Among 15 films with (10-10) faces, which one has a work function of 4.772 eV? The tolerance is 0.040 eV. Candidates are calculated one after another with PBEsol in GPAW. The candidates and their mean nearest-neighbour distances, known from earlier calculations, are shown in the table below.

```
candidate        crystal structure    film  mean nearest-neighbour distance (Å)
LuY(10-10)                    R-3m   7.0 Å                               3.2768
FePd(10-10)              NiAs type   6.9 Å                               2.5587
Al2Cu(10-10)             CdI2 type  12.3 Å                               2.4849
FeSe(10-10)              NiAs type  12.9 Å                               2.4486
TaSiC2(10-10)               P6_3mc   8.3 Å                               1.9226
AlCd(10-10)                   R-3m   6.0 Å                               2.8910
Nb2CN(10-10)                  R-3m   4.5 Å                               2.0226
CoSn(10-10)                 P6/mmm  10.5 Å                               2.5385
Ti(10-10)                      hcp  15.1 Å                               2.8147
Sn3Te2Se(10-10)              P-3m1   3.8 Å                               2.8444
SiC(10-10)               NiAs type   9.9 Å                               1.9936
MnNiTe2(10-10)               P-3m1  10.4 Å                               2.6012
CrFeTe2(10-10)               P-3m1   6.9 Å                               2.5777
Si2GeC(10-10)               P6_3mc  11.8 Å                               2.0237
CuRu(10-10)                   R-3m   5.3 Å                               2.4950
```

For films with (10-10) faces, earlier results link the mean nearest-neighbour distance and the work function. Where the mean nearest-neighbour distance is larger, the work function is mostly smaller. This guides the selection. Candidate one is TaSiC2(10-10). Its calculated work function is 4.971 eV. The result exceeds the target. So we choose Si2GeC(10-10), whose mean nearest-neighbour distance is larger at 2.0237 Å. Its result is 5.010 eV. For Si2GeC(10-10), the result went the wrong way. The mean nearest-neighbour distance alone does not determine the outcome. As the value exceeds the target, the next candidate should have a larger mean nearest-neighbour distance. This is FeSe(10-10), at 2.4486 Å, which gives 4.972 eV. The value is above the target. The next candidate needs a larger mean nearest-neighbour distance. CrFeTe2(10-10) has 2.5777 Å and gives 4.585 eV. From a linear estimate through the last two points, the target lies at a mean nearest-neighbour distance of about 2.5153 Å. CuRu(10-10), at 2.4950 Å, comes closest and returns 4.792 eV. The tolerance is met by this crystal. The search took five runs in total.